Among 16 crystals of three elements, we seek one whose density is 5.90 g/cm³, within 0.20 g/cm³. Calculations with MS-PBEl in VASP check the candidates one at a time. The table below gives the mean atomic mass of each candidate, which is known in advance.

```
candidate         structure  mean atomic mass (u)
SrBi2O6               P-31m                    67
LaCuO3     cubic perovskite                    50
Nb2PtSi2               Immm                    87
YAgO2              P6_3/mmc                    57
Ga4CuIr                I422                    89
GaAgSe2               I-42d                    84
TaNbAl6              P4/mmm                    54
V6CN2                 P-31m                    38
LiYO2              P6_3/mmc                    32
Zr2AlSi2               Immm                    53
ScInS2                 R-3m                    56
TaAl6Cu              P4/mmm                    51
Al4CuIr                I422                    61
LiAlO2                  R3m                    16
Hf3SnO8                Immm                    65
In7Au4Pd              P-43m                   142
```

Earlier results for crystals of three elements show a pattern. Those with a higher mean atomic mass mostly have a higher density. This guides the choice of the next candidate. Nb2PtSi2 comes first. It gives 9.54 g/cm³. Too high. LiYO2 has a lower mean atomic mass, namely 32 u, so it comes next. It gives 3.49 g/cm³. Fitting a straight line to the last two results gives a mean atomic mass of about 54 u. So TaNbAl6 is next, at 54 u. Its result is 5.70 g/cm³. This crystal is the one that was sought, and the search stops.